Using UPET with PET-OMAD-S, we calculate the density of 11 crystals that contain scandium, one at a time, looking for a value of 14.71 g/cm³ within 0.08 g/cm³.

The following table gives the known mean atomic mass for each candidate.

<table>
<tr><th>candidate</th><th>mean atomic mass (u)</th></tr>
<tr><td>Sc3AlN4 (P2/m)</td><td>27.2</td></tr>
<tr><td>Sc2GaPt8Sb (R3m)</td><td>153.5</td></tr>
<tr><td>YScN2 (P3m1)</td><td>40.5</td></tr>
<tr><td>ScAl3N4 (P-43m)</td><td>22.7</td></tr>
<tr><td>ScPb2AsS6 (Fm-3m)</td><td>72.7</td></tr>
<tr><td>ScZn3 (P6_3/mmc)</td><td>60.3</td></tr>
<tr><td>Sc10GaInN12 (C2/m)</td><td>33.4</td></tr>
<tr><td>La4LuSc3Si4 (C2/m)</td><td>81.5</td></tr>
<tr><td>YSc2Ga3N6 (C2/m)</td><td>39.3</td></tr>
<tr><td>Sc4AlInBN7 (Cm)</td><td>30.7</td></tr>
<tr><td>Y3ScCu4 (Im-3m)</td><td>70.7</td></tr>
</table>

To guide the choice, we rely on earlier results for crystals that contain scandium: where the mean atomic mass is higher, the density is mostly higher as well.

We start with Sc4AlInBN7. Its density is calculated to be 4.74 g/cm³. The result is below the target, so we move to a crystal with a higher mean atomic mass. We choose La4LuSc3Si4 (81.5 u), which gives 5.49 g/cm³. To bring the value up, we pick a crystal with a higher mean atomic mass: Sc2GaPt8Sb, at 153.5 u. This gives 14.66 g/cm³. This crystal meets the requirement, so no further candidates need to be checked.